Finding a crystal with a given mean nearest-neighbour distance among crystals of space group I-42m

Task: among 11 crystals of space group I-42m, find one with a mean nearest-neighbour distance of 2.0978 Å, within 0.0300 Å. Each candidate is calculated in turn with r2SCAN in VASP 6.6.1. The mean atomic mass of each candidate is already known:

<table>
<tr><th>candidate</th><th>mean atomic mass (u)</th></tr>
<tr><td>ZnBePb2As4</td><td>99</td></tr>
<tr><td>SrTi2PbO6</td><td>49</td></tr>
<tr><td>TiCdCu2Te4</td><td>100</td></tr>
<tr><td>In4GeSb2Te</td><td>113</td></tr>
<tr><td>HfAl2PbO6</td><td>54</td></tr>
<tr><td>Cd2GeSnAs4</td><td>89</td></tr>
<tr><td>SrTiAl2O6</td><td>29</td></tr>
<tr><td>ZnIn2Te4</td><td>115</td></tr>
<tr><td>LaLuTi2O6</td><td>51</td></tr>
<tr><td>ZnAg2SnS4</td><td>66</td></tr>
<tr><td>ZrTi3O8</td><td>30</td></tr>
</table>

We choose by mean atomic mass. For crystals of space group I-42m, a higher mean atomic mass has mostly gone with a larger mean nearest-neighbour distance. Cd2GeSnAs4 is calculated first. Its mean nearest-neighbour distance is 2.5320 Å. The value is too high. A lower mean atomic mass should help, so we try SrTi2PbO6 (49 u). It gives 2.1051 Å. This is the crystal we were looking for.